To determine the biaxial strain in the (100) plane that gives TiTaSi4 (P2/c) a density of 6.61 g/cm³ (within 0.02 g/cm³), I performed calculations with PET-OMat-S in UPET 0.3.1. Calculations are available only at the following settings: -1.5, -0.75, 0, +0.75 and +1.5 %.

A first calculation at +0.75 % yields 6.46 g/cm³. It is known that stretching a crystal usually lowers its density. With the current value too low, this points me towards -0.75 %, where the result is 6.61 g/cm³. The result falls within the tolerance, and two runs were enough to reach it.